Locating, among crystals that contain sulfur, a crystal of given volume per atom

The question here is which of 10 crystals that contain sulfur has a volume per atom of 25.18 Å³, to within 0.30 Å³. I calculated the volume per atom of the candidates one after another with PET-OMAD-S, using UPET.

The following table lists the mean atomic mass, already known for every candidate.

| candidate | mean atomic mass (u) |
|---|---|
| Na5AuSO2 (P4/mmm) | 41.8 |
| ZnCuAgSiS4 (I-4) | 49.1 |
| BaCa3S4 (Pm-3m) | 48.2 |
| Sn4S5 (I4/m) | 70.6 |
| BaS (rock salt) | 84.7 |
| Cd8SeS7 (P3m1) | 75.2 |
| W2S5O (I4/mmm) | 68.0 |
| SrPbS2 (P4/mmm) | 89.7 |
| AlPS4 (I-4) | 31.0 |
| Sn4Se3S5 (R3m) | 72.7 |

Earlier results for crystals that contain sulfur show that those with a higher mean atomic mass mostly have a larger volume per atom. I used this trend to guide the choice of candidates. My first calculation was for SrPbS2, giving 26.20 Å³. With the result too high, I selected Cd8SeS7, which has a lower mean atomic mass of 75.2 u. It yielded 25.15 Å³. This matches the target of 25.18 Å³ within the tolerance, so the search ended here after two runs.